# Effective hole mass of CaCl2 (rutile) as a function of pressure

For CaCl2 (rutile), the pressure is sought at which the effective hole mass equals 1.97 mₑ to within 0.02 mₑ. The runs are done with r2SCAN in GPAW. The available settings are limited to 0, 1.5, 3 and 6 GPa.

A first calculation at 0 GPa yields 2.11 mₑ. The starting setting lay at the limit of the range, and its value exceeded the target. All remaining candidates lay on one side of it. 3 GPa was tried next and gave 1.93 mₑ.

With the target between the values at 0 GPa and 3 GPa, the run at 1.5 GPa comes next and gives 2.02 mₑ. Settings 1.5 GPa and 3 GPa are neighbours, and the target of 1.97 mₑ lies between their results. Neither result falls within the tolerance. The closest is 3 GPa, with 1.93 mₑ. A linear interpolation between the two reaches the target at about 2.3 GPa.